Problem: which of the 12 crystals that contain lanthanum has a band gap of 3.090 eV, to within 0.200 eV? The band gap is calculated with LDA in VASP, one candidate at a time. Earlier calculations give the formation energy of each candidate, listed below.

```
candidate   structure  formation energy (eV/atom)
LaYN2          P4/mmm                      −1.746
La2ScV           Pmm2                       0.498
LaYTaNbO8          C2                      −3.601
La2Pd3Pt3       P-4m2                      −0.818
LaY2BiSe4      P4/mmm                      −1.427
La2BrNF2        P-6m2                      −2.990
LaYAl2O6          R32                      −3.768
KLaZr2O6       P4/mmm                      −3.596
La2GaCdAg4       R-3m                      −0.260
LaYO3          P2_1/m                      −3.874
LaInO3           P3m1                      −2.728
LaH3O3         P6_3/m                      −2.253
```

Earlier results for crystals that contain lanthanum show that those with a higher formation energy mostly have a smaller band gap. This guides the choice. Candidate 1 is LaYTaNbO8, with a band gap of 3.753 eV. The result is too high, so a crystal with a higher formation energy comes next: La2BrNF2, with a formation energy of −2.990 eV/atom. It gives 1.605 eV. A straight line through the last two results puts the target at a formation energy of about −3.412 eV/atom. Of those left, KLaZr2O6 is nearest (−3.596 eV/atom) and gives 2.999 eV. That is close enough to the target, so this crystal is the answer.